Which of 11 crystals of space group R-3m has a shear modulus of 9 GPa, within 1 GPa? To find out, we run rVV10 calculations in the unnamed code, one candidate per run. So we start from what earlier calculations give for the formation energy of each candidate:

```
candidate	formation energy (eV/atom)
CdI2	-0.9128
GePb3Se4	-0.3172
Sb2Te2Se	-0.1834
As2Te2Se	-0.0520
GeSn3I8	-0.8367
GeSnSb4Te8	-0.1463
PbBi2Te2S2	-0.4383
PbAs2Te2S2	-0.2475
Bi2TeSe2	-0.3002
ZnCN2	-0.0920
PbSb2Te2S2	-0.3544
```

So for crystals of space group R-3m, earlier results say the formation energy and the shear modulus mostly rise together. A higher formation energy tends to mean a higher shear modulus, and we pick on that basis.

The first candidate is PbBi2Te2S2, and it gives 21 GPa.

The value is too high. A crystal with a lower formation energy is taken next, CdI2 (-0.9128 eV/atom), and gives 9 GPa.

So the search ends at CdI2, with 9 GPa, after two runs.